Selecting from crystals of space group Cmcm by volume per atom

Sought is the one among 12 crystals of space group Cmcm whose volume per atom equals 21.508 Å³ within 0.800 Å³. Each candidate is calculated in turn with PBEsol using GPAW. The mean atomic mass, already known, is listed for each candidate below.

```
candidate  mean atomic mass (u)
CsGe                     102.77
AgNbO3                    49.75
AlW                      105.41
NiCuAg                    76.70
TiB                       29.34
CaSn                      79.39
SrBiClO2                  72.81
ZrH4                      19.05
PbSbClO2                  79.28
Na2PdAs2                  60.45
SrCuBiS3                  76.05
K2TeOF4                   37.22
```

Among crystals of space group Cmcm, a higher mean atomic mass has mostly gone with a larger volume per atom in earlier results, and the search uses this as a guide.

1. For CsGe, the first candidate, the result is 38.301 Å³.
2. This is too high, so a crystal with a lower mean atomic mass comes next: K2TeOF4, whose mean atomic mass is 37.22 u. It gives 17.086 Å³.
3. According to a straight line through the last two results, the target corresponds to a mean atomic mass near 50.88 u. AgNbO3, whose mean atomic mass of 49.75 u is closest among those left, yields 11.857 Å³.
4. Against the rule of thumb, AgNbO3 moved the result away from the target. Clearly the mean atomic mass is not the only factor, and the search goes on. With the value below the target, CaSn is tried next for its higher mean atomic mass of 79.39 u. The result is 29.404 Å³.
5. Next is Na2PdAs2, with a mean atomic mass of 60.45 u, closest among the remaining candidates to the estimate of 66.05 u from a straight line through the last two results. It gives 22.222 Å³.

With this crystal found, the search is complete after five runs.